# Finding the biaxial strain in the (0001) plane that gives Al2GaN3 (P-3m1) a target band gap

At which biaxial strain in the (0001) plane does the band gap of Al2GaN3 (P-3m1) come to 3.511 eV, within 0.010 eV? Calculations with mBJ in VASP 6.6.1 answer the question. The crystal structures come from an earlier relaxation with PBE. Runs exist only at the following settings: -1.2, 0, +1.2 and +2.4 %.

A first run at −1.2 % returns 3.548 eV. A value that is too high at the outermost setting leaves only one direction open. The search therefore tries +1.2 % next and obtains 3.331 eV. The target lies between the results at −1.2 % and +1.2 %, so the next run goes to 0 %, between them. It gives 3.488 eV. The search ends without a match. The target of 3.511 eV lies between the results for the neighbouring settings −1.2 % and 0 %, yet both miss the tolerance. Of the two, 0 % comes closest with 3.488 eV. Linear interpolation puts the target at roughly −0.5 %.